# Memo: biaxial strain in the (001) plane needed to reach a target maximum zone-centre phonon frequency without LO shift for Si3C5 (P-43m)

This memo reports a search for the biaxial strain in the (001) plane at which Si3C5 (P-43m) has a maximum zone-centre phonon frequency without LO shift of 897 cm⁻¹, to within 2 cm⁻¹. All runs use PBE in GPAW. Runs are available only at -2.25, -1.5, -0.75 and 0 %.

A first calculation at 0 % returns 884 cm⁻¹.

The first run used the setting at one end of the range, and its value came out too low. Only settings on one side remain, so -1.5 % is next. It gives 908 cm⁻¹.

Drawing a straight line through the last two results puts the target near -0.81 %. At -0.75 %, the nearest setting available, the result is 896 cm⁻¹.

The result meets the target (897 cm⁻¹) within tolerance. Search complete.